Which of 11 films that contain chlorine has an ionisation energy of 5.467 eV, to within 0.200 eV? The ionisation energy is obtained candidate by candidate from PBE calculations in SIESTA. The calculations start from structures that had already been relaxed with PBEsol. Earlier calculations give the band gap of each candidate, as listed in the following table.

```
candidate,crystal structure,film,band gap (eV)
Cs3Rb3IBr2Cl3(010),Cmm2,8.7 Å,4.22
LaClO(100),P4/nmm,4.1 Å,4.73
Na3Li3I2Cl4(110),P2/m,6.9 Å,4.31
KClO4(001),Pnma,10.9 Å,5.78
K5Br2Cl3(100),Immm,9.0 Å,4.54
Ca2NCl(11-20),R-3m,10.9 Å,1.61
Rb4PCl(100),Pmn2_1,10.7 Å,0.17
BaCSNCl(010),P2_1/m,6.9 Å,3.85
NaLi2Sc3N3Cl3(010),Cm,15.0 Å,2.95
Cs5Br4Cl(100),I4/m,11.3 Å,4.49
Si3Cl(111),–,"9 Å, H-capped, Cl at the surface",0.94
```

The choice of candidates rests on a trend seen in earlier results for films that contain chlorine, where a larger band gap mostly comes with a higher ionisation energy.

For the first candidate, KClO4(001), the calculation gives 7.216 eV.

Since the result is too high, Cs3Rb3IBr2Cl3(010) is chosen next for its smaller band gap (4.22 eV). Its calculation yields 4.689 eV.

Following a straight line through the two most recent results leads to a band gap near 4.70 eV. The next candidate is therefore LaClO(100), at 4.73 eV, giving 6.819 eV.

The last two results, taken on a straight line, point to a band gap of about 4.41 eV. The closest remaining crystal, Cs5Br4Cl(100) with 4.49 eV, gives 5.170 eV.

The value lies below the target. The search therefore moves to K5Br2Cl3(100), with a larger band gap of 4.54 eV, and obtains 5.473 eV.

The result matches the target of 5.467 eV within the tolerance, so this is the crystal that was looked for.